# Shear strain between [100] and [010] as a control parameter for the mean nearest-neighbour distance of MoSiGe (Cmcm)

The shear strain between [100] and [010] at which the mean nearest-neighbour distance of MoSiGe (Cmcm) reaches 2.6102 Å, within 0.0010 Å, was determined from PBEsol calculations performed with VASP 6.6.1. No runs are possible at settings other than 0, +1.12, +2.25 and +3.38 %.

The search was started at +3.38 %, where 2.6076 Å was found. The first run was performed at an end of the range of settings and fell short of the target. The remaining candidates therefore lay on one side only, and the calculation was repeated with +2.25 %, giving 2.6149 Å. Although the target of 2.6102 Å is bracketed by the results for the neighbouring settings +2.25 % and +3.38 %, both deviate from it by more than the tolerance. The best agreement is found for +3.38 %, with 2.6076 Å. By linear interpolation, the target would be reached at roughly +3.0 %.